# Finding the strain along [0001] under uniaxial stress that gives AlB2AsP2 (P3m1) the right minimum direct gap

This search looks for the strain along [0001] under uniaxial stress that brings the minimum direct gap of AlB2AsP2 (P3m1) to 3.063 eV, to within 0.009 eV, using PBE0 in VASP 6.6.1. All values refer to crystal structures that were relaxed beforehand with PBE. Because runs can only be performed at -1.2, 0, +1.2 and +2.4 %, the question comes down to choosing among these settings.

The search begins at -1.2 %, where the result is 2.991 eV. The search began at the edge of the range, where the result turned out too low. That narrowed the options to settings on one side only, and the following run, with +1.2 %, gives 3.092 eV. A linear estimate from the last two runs points to roughly +0.5 %, so the next run uses the nearest available setting, 0 %, and yields 3.045 eV. No available setting delivers the target of 3.063 eV within the tolerance. It lies between the results of the neighbouring settings 0 % and +1.2 %, of which 0 % is closer at 3.045 eV. Drawing a straight line between those two results suggests the target would be met at around +0.5 %.